The aim was to find, among 13 crystals that contain titanium, a crystal with a Sommerfeld coefficient of 1.2 mJ/(K²·mol of atoms) within 0.1 mJ/(K²·mol of atoms). Calculations used PBEsol+DMFT in w2dynamics 1.1.5 on the bands of Quantum ESPRESSO 7.5, one candidate after another. Structural relaxation had been done with r2SCAN before these calculations. DMFT describes the paramagnet at 600 K. Earlier calculations provide the maximum instantaneous d-shell moment for all candidates. The table lists them.

```
candidate    structure  max. instantaneous moment of a d shell (μB)
TiN          NiAs type                                         1.40
Hf2TiC3         I4/mmm                                         1.47
Ti2AlW          P4/mmm                                         1.61
Ti3AlC2       P6_3/mmc                                         1.53
Ti3Al       Cu3Au type                                         1.68
TiAu         CsCl type                                         1.75
Ba3TiTa2O9       P-3m1                                         1.37
Zr2Ti2CN3          R3m                                         1.44
Ti3NO2           P-3m1                                         1.61
Hf2TiTaN2         Amm2                                         1.50
TiVB2             Amm2                                         1.80
TiSi2             Cmcm                                         1.63
TiAl5             R-3c                                         1.70
```

We guided the choice by a trend seen in earlier results for crystals that contain titanium. Those with a larger maximum instantaneous d-shell moment mostly show a larger Sommerfeld coefficient.

We began with TiAu, which gives 7.0 mJ/(K²·mol of atoms). The result exceeds the target. TiN, with its smaller maximum instantaneous d-shell moment of 1.40 μB, gives 1.2 mJ/(K²·mol of atoms). This is the crystal that was sought.